**Hf3Si3N8 (C2): finding the biaxial strain in the (001) plane that gives the wanted minimum direct gap**

At which biaxial strain in the (001) plane does the minimum direct gap of Hf3Si3N8 (C2) reach 2.209 eV, within 0.006 eV? I answered this with r2SCAN calculations in VASP 6.6.1. The only settings available for runs are -0.5, 0, +0.5 and +1 %.

I began with +0.5 % and got 2.288 eV. Since the result is too high and I could not yet tell which way to move, I tried 0 %: 2.254 eV. By a straight line through the two latest results the target lies at about -0.66 %. At -0.5 %, the closest available, I get 2.207 eV. That is within the tolerance, so the search ends here.

Here are all the runs described above, in the order I made them.

```
strain (%)  minimum direct gap (eV)
0.5                           2.288
0                             2.254
-0.5                          2.207
```